Search over biaxial strain in the (001) plane for a chosen density of Hf2AlNi2 (P4/mbm)

Goal: find the biaxial strain in the (001) plane that brings the density of Hf2AlNi2 (P4/mbm) to 10.242 g/cm³, give or take 0.020 g/cm³. Method: PBE, code: VASP 6.6.1. Runs are possible only at -0.8, 0, +0.8 and +1.6 %.

Our first setting is +0.8 %. It gives 10.283 g/cm³.

The current result is too high. It helps to recall that stretching a crystal usually lowers its density. Following that, we moved to +1.6 %, with a result of 10.205 g/cm³. We stop here with no setting that works. The results for +0.8 % and +1.6 % lie on either side of 10.242 g/cm³, and these two settings are next to each other, so there is nothing in between to try. Neither is within the tolerance. The closest is +1.6 %, giving 10.205 g/cm³, and a straight line between the two results crosses the target at about +1.22 %.